**Screening of crystals of three elements for a target Young's modulus**

I wanted to find out which of 15 crystals of three elements had a Young's modulus of 53.0 GPa, within 10.0 GPa. The candidates were calculated one at a time with PET-OMAD-S in UPET 0.3.1. From earlier calculations, the volume per atom of every candidate was already known. These values are listed below.

```
candidate     structure  volume per atom (Å³)
TaCo2Rh          P4/mmm                 12.50
NiBiSe            P2_13                 19.37
CaMg2Sb2          P-3m1                 27.69
CuBSe2             P3m1                 17.13
HfTi2N3            Immm                 10.07
HfWO4              Pmmm                 11.79
Mg4Ag3Au          Im-3m                 17.52
Al2NiCu         Heusler                 12.23
ZrCu2Bi2          P-3m1                 22.61
Sr3SnO            Pm-3m                 26.39
Ca4As2O          I4/mmm                 22.09
CdSe2C2              Pc                 16.79
NbFeSb     half-Heusler                 17.05
SrAl2Bi2       P6_3/mmc                 31.47
Ti3AlN4           Pm-3m                  9.16
```

Among crystals of three elements, a larger volume per atom had mostly come with a lower Young's modulus in earlier results, so this trend was followed when picking candidates.

I started with Mg4Ag3Au, which gave 76.7 GPa. To bring the value down, a candidate with a larger volume per atom was needed. The choice was NiBiSe, at 19.37 Å³, and its result was 111.6 GPa. The result for NiBiSe moved away from the target, against the rule of thumb, which showed that the volume per atom was not all that mattered. The search continued. Because the result was too high, the search turned to a larger volume per atom. ZrCu2Bi2, with a volume per atom of 22.61 Å³, gave 46.9 GPa. The result was within the tolerance, so this crystal was the one looked for.